The question is which of 14 crystals that contain tin has a volume per atom of 14.98 Å³, within 0.60 Å³. It is answered by calculating the volume per atom of the candidates one by one, with SevenNet-0 in SevenNet. Before the search is started, the mean atomic mass is known for every candidate, as shown below.

```
candidate      structure  mean atomic mass (u)
SiSnC2             P-4m2                    43
LiPd2Sn2          P4/nmm                    91
Zr2SnPbO6            R3m                    60
Ru2SnPb3O9        P4/mmm                    72
SnTeO4              Cmmm                    52
Hf6GeSnC6            R3m                    95
CsRb2Sn3Br9        P-3m1                    92
WSnO5                 Pm                    55
CoNiCu4Sn2          Amm2                    76
Ni2CuSn          Heusler                    75
TiSnSO2           P4/mmm                    46
MgSn3PbTe2Se3         Cm                   108
Ti2NbSnO8           Imm2                    36
SrCaPd8Sn4          I422                   104
```

Among crystals that contain tin, a higher mean atomic mass has mostly been found together with a larger volume per atom in earlier results. The search is guided by this rule.

The search is started with SnTeO4. Its volume per atom comes out as 13.65 Å³.

A higher mean atomic mass should bring the value up, so WSnO5 is chosen, with 55 u. Its result is 14.27 Å³.

This result is too low, so a crystal with a higher mean atomic mass is chosen next: Zr2SnPbO6, whose mean atomic mass is 60 u. It gives 15.30 Å³.

The target, 14.98 Å³, is met within the tolerance, so the search ends with this crystal after three runs.